**Strain along [001] under uniaxial stress as a route to a target uniaxial stress in TiN (rock salt)**

Calculations with PET-OMAD-S in UPET are used to find at which strain along [001] under uniaxial stress the uniaxial stress of TiN (rock salt) comes to -13.6 GPa, within 2.0 GPa. Runs could be performed at -3, -1.5, +1.5 and +3 % and at no other settings.

At -1.5 %, the first run yields -8.9 GPa. Here the value was too high, and more stretching needs more tensile stress. The next setting chosen on that basis was -3 %, giving -19.4 GPa. The search therefore ends without a match. Its closest result is -8.9 GPa, obtained with -1.5 %. The target of -13.6 GPa lies between the results for -3 % and -1.5 %, and a straight line through them would reach it at roughly -2.2 %.